In-plane stress of In3Ag (I4/mmm) as a function of biaxial strain in the (001) plane

For In3Ag (I4/mmm), the in-plane stress depends on the biaxial strain in the (001) plane. This search finds the biaxial strain in the (001) plane that gives an in-plane stress of -0.94 GPa, within 0.20 GPa. The calculations are done with PBEsol in VASP 6.6.1. Runs are possible only at the following settings: -2, -1, +1 and +2 %.

Run one uses +2 %. It yields 1.78 GPa.

The current value is too high. It is known that more stretching needs more tensile stress. The search therefore moves to +1 %, which gives 0.95 GPa.

A linear estimate from the last two runs puts the target near -1.3 %. The closest setting that can be used is -1 %. It gives -0.98 GPa.

This value lies within the tolerance. The search is complete after three runs.